The question here is which of 12 crystals that contain sulfur has a band gap of 2.27 eV, to within 0.20 eV. I calculated the band gap of the candidates one after another with G0W0@PBE, using VASP. All calculations start from structures that I relaxed previously with PBEsol.

I list below the mean atomic mass of each candidate, which is known in advance.

```
candidate  structure  mean atomic mass (u)
Mg3TeSeS        P3m1                  51.9
MgZnCdS3        P3m1                  49.7
Zn4TeS3         P3m1                  60.7
NaLiS       P6_3/mmc                  20.7
MgCdS2         P-4m2                  50.2
MgCdS2          P3m1                  50.2
Na3LiS4        P-3m1                  25.5
CaPbS2        P4/mmm                  77.8
Tl3AsSe2S         Cm                 125.4
Pb4SeS3        Pm-3m                 125.5
KBiS2           R-3m                  78.0
Li4SO         P4/mmm                  12.6
```

Within crystals that contain sulfur, earlier calculations show that the band gap mostly moves against the mean atomic mass, such that a higher mean atomic mass means a smaller band gap. The search followed this trend.

1. My first calculation was for Pb4SeS3, giving 0.52 eV.
2. This is too low, so I turned to a crystal with a lower mean atomic mass: KBiS2, whose mean atomic mass is 78.0 u. It gave 2.19 eV.

The crystal thus meets the criterion, and the search was complete after two runs.